This entry tracks a search over strain along [001] under uniaxial stress for CaTiO3 (Pnma). The target is a volume per atom of 11.006 Å³ within 0.005 Å³, and each run uses PBEsol in VASP 6.6.1. Of all possible settings, only -1, -0.5, 0, +0.5 and +1 % can be used in a run.

At 0 %, the first calculation returns 11.055 Å³. Result too high at this point. It is known that stretching a crystal usually gives it more volume. Following that, −1 % was tried and gave 11.006 Å³. Close enough to 11.006 Å³. Done after two runs.